Which of 14 crystals that contain chlorine has a band gap of 2.4 eV, within 0.2 eV? The band gap is calculated with PBEsol in FLEUR, one candidate at a time. Relaxation of the structures had been done with r2SCAN in advance.

The mean atomic mass of each candidate is already known and is listed below.

\begin{tabular}{lr}
\hline
candidate & mean atomic mass (u) \\
\hline
Rb2AgBiCl6 (Fm-3m) & 70.05 \\
Cd2PCl (P3m1) & 72.81 \\
K2BrCl (R-3m) & 48.39 \\
KAgCl2 (P-3m1) & 54.47 \\
CsCl (rock salt) & 84.18 \\
BaCl2 (Pnma) & 69.41 \\
Pt2NCl (P-4m2) & 109.90 \\
K2ICl (P4/mmm) & 60.14 \\
Na2LiScCl6 (Fm-3m) & 31.06 \\
Li6BrClO2 (P4/mmm) & 18.90 \\
Li3ICl2 (I4/mmm) & 36.44 \\
LaScBr4Cl2 (Pm) & 71.80 \\
Li3ClO (Pm-3m) & 14.45 \\
Tl2AgBiCl6 (Fm-3m) & 93.83 \\
\hline
\end{tabular}

The choice is guided by earlier results for crystals that contain chlorine: those with a higher mean atomic mass mostly have a smaller band gap. First, Li6BrClO2 is calculated, giving 4.5 eV. Too high. Next comes KAgCl2, whose mean atomic mass is higher at 54.47 u, and it gives 2.5 eV. This matches the target of 2.4 eV within the tolerance, and after two runs the crystal sought has been found.